# Screening crystals of space group Imm2 that contain sulfur for a target formation energy

Among 10 crystals of space group Imm2 that contain sulfur, a crystal with a formation energy of −0.77 eV/atom, within 0.03 eV/atom, was sought. Candidates were calculated one after another using LDA in CP2K 2026.2.

For each candidate, volume per atom was available from earlier calculations and is shown here.

| candidate | volume per atom (Å³) |
|---|---|
| Zn2SnSeS2 | 18.7 |
| Zn5TeSeS3 | 20.9 |
| Hg5TeSeS3 | 27.1 |
| Zn3Se2S | 20.7 |
| Hg3Se2S | 27.0 |
| Mg7SeS6 | 22.9 |
| Cd5Te4S | 31.5 |
| Cd3Se2S | 26.4 |
| Sn5Te2Se2S | 27.2 |
| Zn7SeS6 | 19.1 |

In earlier results for crystals of space group Imm2 that contain sulfur, a higher formation energy was mostly found where the volume per atom was larger. This trend guided the search.

Starting with Hg5TeSeS3, the result was −0.22 eV/atom. The result was above the target, so the next candidate had a smaller volume per atom. This was Zn3Se2S (20.7 Å³), which gave −0.77 eV/atom. The tolerance was met with this crystal, and the search ended.